# The band gap of sheets that contain iodine: selecting a candidate with a desired value

Among 9 sheets that contain iodine, a crystal is sought with a band gap of 1.4 eV, within a tolerance of 0.1 eV. The band gap of each candidate is calculated in turn with r2SCAN+rVV10, using the unnamed code.

Earlier calculations provide the mean nearest-neighbour distance for every candidate, as given in the following table.

| candidate | form | mean nearest-neighbour distance (Å) |
|---|---|---|
| Y2GeI2 | single layer | 2.994 |
| NbI2O | 3 layers | 2.335 |
| Cr2InFeI4O4 | single layer | 2.260 |
| NiIClO8 | 2 layers | 1.644 |
| LaBiI2O2 | 2 layers | 2.719 |
| PbIBr | single layer | 3.105 |
| WPI | single layer | 2.561 |
| GeSnI2Br2 | 2 layers | 2.922 |
| PbI2 | single layer | 3.238 |

Previous results for sheets that contain iodine indicate that the band gap is mostly larger where the mean nearest-neighbour distance is larger. This relation informs the selection. The first calculation, for WPI, gives a band gap of 0.0 eV. The result lies below the target. A candidate with a larger mean nearest-neighbour distance is therefore selected, namely PbI2, at 3.238 Å, and its calculation yields 3.0 eV. Drawing a straight line through the two most recent results, the target corresponds to a mean nearest-neighbour distance of approximately 2.877 Å. The closest remaining candidate is GeSnI2Br2, at 2.922 Å, which gives 1.9 eV. The last two results, joined by a straight line, point to a mean nearest-neighbour distance of about 2.778 Å. This is best matched among the remaining candidates by LaBiI2O2 (2.719 Å), for which the value is 1.4 eV. This crystal thus satisfies the criterion, and the search ends here.